**CaZn2Sb2 (P-3m1): pressure for a specified change in volume per atom**

Task: find the pressure at which the change in volume per atom of CaZn2Sb2 (P-3m1) reaches −1.96 %, within 0.10 %. Calculations with PET-OMAD-S in UPET answer this. Only the following settings are available for runs: 0.5, 1, 1.5 and 2 GPa.

Starting at 1.5 GPa gives −2.80 %. This is too low, and one run does not show which direction raises it. A second run at 1 GPa gives −1.92 %. This is close enough to −1.96 %. The search is complete.